For Ni3IrSi2Ge2 (Pm), the biaxial strain in the (001) plane is sought at which a density of 8.58 g/cm³ is obtained, with a tolerance of 0.01 g/cm³. All runs were carried out with PET-OMat-S in UPET 0.3.1. The settings accessible to the calculations are restricted to 0, +1, +2 and +3 %.

The first calculation, at 0 %, gives 8.71 g/cm³.

It is known that stretching a crystal usually lowers its density. With the value so far too high, +2 % was therefore calculated next, giving 8.57 g/cm³.

The target value, 8.58 g/cm³, is thus reached within the tolerance, and the search was stopped.

An interpolation between the runs places the exact value of 8.58 g/cm³ at about +1.86 %.